The question addressed is at which share of P replaced by Sb the density of Al2Ga4P3N3 (Pm) comes to 4.73 g/cm³, within 0.06 g/cm³. It is answered with PBEsol calculations in the unnamed code. Only the settings 0, 33.3, 66.7 and 100 % are available for runs.

The initial calculation is performed at 0 % and yields 4.26 g/cm³. 66.7 % was chosen next and gave 4.94 g/cm³. It was selected because the first run, made at an extreme setting, gave a value that was too low, which leaves only the settings on one side.

By linear estimate, the target should be reached at about 46 %. The next run is therefore made at 33.3 %, which gives 4.72 g/cm³. The target of 4.73 g/cm³ is thereby met within the tolerance. No further runs are needed.